**Setting the density of Si3Ge2SnC2 (Pmm2) by varying the biaxial strain in the (100) plane**

The question is this. At which biaxial strain in the (100) plane does the density of Si3Ge2SnC2 (Pmm2) reach 4.823 g/cm³, within 0.010 g/cm³? Calculations with PBEsol in GPAW will answer it. Runs are possible at -2.4, -1.2, 0, +1.2 and +2.4 %, and at no other setting.

The first setting is 0 %. It gives 4.743 g/cm³.

The current value is too low. We recall that stretching a crystal usually lowers its density. This points to -1.2 % as the next setting, and the calculation gives 4.816 g/cm³. That value falls within the tolerance, and the search stops here.